Finding the right pressure for a chosen lattice parameter a in Zn3FeC4 (Immm)

The question here is which pressure brings the lattice parameter a of Zn3FeC4 (Immm) to 3.3826 Å, within 0.0070 Å. We answer it with PBE calculations in SIESTA 5.4.2. The choice is limited to the settings that can actually be calculated, namely 0, 4, 8 and 12 GPa.

To begin with, a run at 0 GPa gives 3.5272 Å. The value so far is too high. Since pressure usually shortens the lattice parameters, the next setting to try is 8 GPa, which gives 3.4371 Å.

The last two runs, joined by a straight line, reach the target at roughly 12.8 GPa. So the next run is at 12 GPa, the nearest setting available, giving 3.3807 Å. With this result inside the tolerance, the search is complete after three runs.